Using PBEsol in VASP, we search for the pressure that gives TiAl (WC type) a lattice parameter c of 4.5143 Å, within 0.0050 Å. Calculations were possible only at 0, 4, 8 and 12 GPa.

Starting with 0 GPa, we get 4.6165 Å. The value so far is too high. Since pressure usually shortens the lattice parameters, the next setting should lie on the side that corrects this, so we try 8 GPa, which gives 4.5463 Å.

Going by a straight line through the last two runs, the target lies at about 11.6 GPa. So the next run is at 12 GPa, the nearest possible setting, which gives 4.5161 Å. With this result inside the tolerance, we can stop the search.